Goal: a Young's modulus of 430.6 GPa, within 10.0 GPa, among 9 crystals that contain nitrogen. Candidates are run singly with PBEsol in the unnamed code. Earlier calculations give the formation energy for each candidate:

| candidate | formation energy (eV/atom) |
|---|---|
| GaIn3N4 (Pm) | -0.109 |
| ZrVN (P4/nmm) | -1.330 |
| Ti4C3N (Pm-3m) | -1.211 |
| YSc4GaN6 (Cmmm) | -1.617 |
| Ta4Cr3RuN4 (I4mm) | -0.838 |
| Ti4CN3 (Pm-3m) | -1.704 |
| Ga2InAsN2 (P3m1) | -0.064 |
| Ta2MoN3 (P-6m2) | -1.020 |
| Ga3AlN4 (P3m1) | -0.804 |

In earlier results for crystals that contain nitrogen, the formation energy and the Young's modulus mostly move in opposite directions. A candidate with a higher formation energy is therefore expected to have a lower Young's modulus.

The search starts with Ta2MoN3: Young's modulus is 519.7 GPa. To bring the value down, Ta4Cr3RuN4 (formation energy -0.838 eV/atom, so higher) is tried: 454.7 GPa. Estimating linearly, the target corresponds to a formation energy of about -0.771 eV/atom. Ga3AlN4, at -0.804 eV/atom, is run next and gives 276.2 GPa. The results and the guiding rule place the required formation energy between -0.838 eV/atom and -0.804 eV/atom, for a target of 430.6 GPa. No remaining candidate has a formation energy in that range, so the search ends here. The nearest value obtained was 454.7 GPa, for Ta4Cr3RuN4.